Among 14 crystals of three elements, I want the one whose mean nearest-neighbour distance comes to 2.47 Å within 0.04 Å. The mean nearest-neighbour distance is calculated with PBEsol in the unnamed plane-wave code, candidate by candidate.

The candidates with their known mean atomic mass:

```
candidate	structure	mean atomic mass (u)
B4PN3	P-43m	15
InAuPd	half-Heusler	139
CaMnF6	Fm-3m	26
CuPt4Ir	I422	173
MnSeO4	Cmcm	33
SrGeO3	cubic perovskite	42
Ba4MgO5	I4/m	65
Mn6GaSn	P-6m2	65
VW3N4	P3m1	82
GaInSe3	P6_3/mmc	84
Co12PdIr3	P-6m2	87
TaNbN2	Pbcm	75
SrSbO3	cubic perovskite	51
MnCd3Te4	P-43m	113
```

Earlier results for crystals of three elements show that those with a higher mean atomic mass mostly have a larger mean nearest-neighbour distance. I use this to choose the next candidate.

1. First candidate: SrSbO3. Its mean nearest-neighbour distance comes out as 2.26 Å.
2. Since the value is too low, I pick TaNbN2, whose mean atomic mass is higher at 75 u. Result: 2.18 Å.
3. The result for TaNbN2 moved away from the target, against the rule of thumb, so mean atomic mass is not all that counts. I carry on. Since the value is too low, I pick MnCd3Te4, whose mean atomic mass is higher at 113 u. Result: 2.73 Å.
4. Drawing a straight line through the last two points, I expect the target near a mean atomic mass of 95 u. I take Co12PdIr3 (87 u) and get 2.46 Å.

This crystal meets the target of 2.47 Å, and the search is over.